## Which of the crystals that contain aluminium has the wanted maximum zone-centre phonon frequency without LO shift

The task is to find, among 12 crystals that contain aluminium, one whose maximum zone-centre phonon frequency without LO shift is 365 cm⁻¹ to within 10 cm⁻¹. Each candidate is calculated separately with GFN1-xTB in tblite. The table below lists the volume per atom of every candidate, taken from earlier calculations.

```
candidate           volume per atom (Å³)
Al4Ga2SbAs5 (P3m1)                  23.1
AlB5As2P4 (Cm)                      13.7
AlGa2P3 (I-4m2)                     22.1
AlIn2AsP2 (I-4m2)                   24.8
AlGa5As5N (Pm)                      21.5
Al6SbAs5 (P3m1)                     22.3
AlB4As5 (Fmm2)                      15.9
Al8As5P3 (R3m)                      21.5
Al2Ga4As5P (Cm)                     23.0
AlB3As2P2 (Cm)                      14.6
Al5As4P (Imm2)                      21.6
Al4AsP3 (P-4m2)                     21.5
```

Earlier results for crystals that contain aluminium show that those with a larger volume per atom mostly have a lower maximum zone-centre phonon frequency without LO shift. This guides the choice.

First, AlB5As2P4 is calculated. The result is 725 cm⁻¹.

The result is above the target. We therefore turn to a crystal with a larger volume per atom, namely AlGa5As5N (21.5 Å³), and obtain 387 cm⁻¹.

From a straight line through the two latest results, we expect the target near a volume per atom of 22.0 Å³. The nearest remaining candidate is AlGa2P3, with 22.1 Å³, which gives 385 cm⁻¹.

The value exceeds the target, which points to a crystal with a larger volume per atom. Al6SbAs5 has 22.3 Å³, and its calculation gives 410 cm⁻¹.

The result for Al6SbAs5 moved away from the target, against the rule of thumb, so the volume per atom is not all that counts. The search continues. To bring the value down, we pick a crystal whose volume per atom is larger: Al4Ga2SbAs5, at 23.1 Å³. The result is 397 cm⁻¹.

This is too high, so the next candidate should have a larger volume per atom: AlIn2AsP2, with 24.8 Å³. It gives 364 cm⁻¹.

Since this result lies within the tolerance, this crystal is the one sought.